**Finding the strain along [110] under uniaxial stress that gives YN (rock salt) the wanted transverse strain**

For YN (rock salt), we search for the strain along [110] under uniaxial stress that gives a transverse strain of -0.17 %, within 0.03 %. Each run uses PBE in Quantum ESPRESSO. Only -1.6, -0.8, +0.8 and +1.6 % are available as settings for the runs.

At -1.6 %, the first calculation yields 0.32 %. So far the result is too high. We know that a crystal that is stretched in one direction usually shrinks across it, so the next run uses +0.8 % and gives -0.15 %. This lies within the tolerance, so the search stops here after two runs.